For SiSn7 (Cm), a volume per atom of 33.059 Å³ is wanted, with a tolerance of 0.060 Å³. The biaxial strain in the (001) plane is changed from run to run, and the volume per atom is calculated each time with PET-MAD-S 1.6 in UPET. The choice of settings is limited, since a run can be set up only at -1.5, -0.75, 0, +0.75 and +1.5 %.

A value of 33.357 Å³ is found in the first run, which is made at 0 %. So far the result is too high. It is known that stretching a crystal usually gives it more volume. Accordingly, -1.5 % is tried next, and 32.766 Å³ is obtained. A straight line through the last two runs reaches the target at about -0.76 %. The nearest setting available is -0.75 %, where 33.064 Å³ is obtained. The required accuracy has been reached, and the search is finished with three runs.

The runs are collected in the following table in the order in which they were carried out.

```
strain (%)  volume per atom (Å³)
0                         33.357
-1.5                      32.766
-0.75                     33.064
```